The task was to identify, among 11 films with (110) faces that contain sulfur, a crystal with a band gap of 1.9 eV ± 0.1 eV. I calculated candidates one by one using PBEsol in GPAW 26.7.0.

Earlier calculations provide the mean nearest-neighbour distance for all candidates. I list them here.

| candidate | crystal structure | film | mean nearest-neighbour distance (Å) |
|---|---|---|---|
| SiS2(110) | I-42d | 13.3 Å | 2.104 |
| NbS2(110) | rutile | 8.5 Å | 2.355 |
| TiSnS4(110) | Imma | 12.5 Å | 2.396 |
| PbSnS2(110) | P4/mmm | 11.8 Å | 2.628 |
| La2Sc3S5(110) | – | 9 Å, La at the surface | 2.571 |
| SnSeS(110) | I4_1md | 10.6 Å | 2.569 |
| InAgS2(110) | I-42d | 8.2 Å | 2.431 |
| Zn2CdS3(110) | Cmc2_1 | 17.5 Å | 2.330 |
| Sc3In2S5(110) | – | 9 Å, In at the surface | 2.569 |
| CaYAsS(110) | P4/mmm | 5.7 Å | 2.805 |
| GeS2(110) | I-42d | 5.9 Å | 2.141 |

To choose among the candidates, I rely on earlier results for films with (110) faces that contain sulfur, which show that those with a larger mean nearest-neighbour distance mostly have a smaller band gap. I started with TiSnS4(110) and obtained 0.4 eV. Since the value falls short of the target, I took SiS2(110), whose mean nearest-neighbour distance is smaller at 2.104 Å. The result was 2.4 eV. Linear estimate: mean nearest-neighbour distance of about 2.177 Å. Nearest remaining candidate: GeS2(110), 2.141 Å. Result: 1.9 eV. This is the crystal the search was meant to find, and no further candidates need checking.